### Determination of the pressure that gives PbS (rock salt) a prescribed volume per atom

For PbS (rock salt), the pressure is sought at which the volume per atom equals 26.346 Å³, within 0.100 Å³. Calculations with SevenNet-0, carried out in SevenNet, provide the answer. Only the settings 0, 1.5, 3 and 4.5 GPa are accessible to calculation.

A first calculation at 0 GPa yields 27.141 Å³.

The value obtained so far is too high. Since pressure lowers the volume per atom, the next run is made at 1.5 GPa, which gives 26.375 Å³. This value lies within the tolerance, so no further runs are needed.